Calculations with r2SCAN in the unnamed code are used to find at which share of Ba replaced by Sr the lattice parameter c of Ba2ZrSnO6 (P4/mmm) comes to 8.188 Å, within 0.006 Å. Calculations can be done at 0, 25, 50, 75 and 100 % only.

At 75 %, the first run gives 8.201 Å. The value is above the target. To find the direction, we run at 50 % and get 8.231 Å.

The direction was wrong. At 100 %, on the other side, the result is 8.170 Å. 75 % and 100 % are neighbours, and the target of 8.188 Å falls between their results. Neither is within the tolerance. No setting meets the target. The nearest result is 8.201 Å, from 75 %. Linear interpolation puts the target at about 85 %.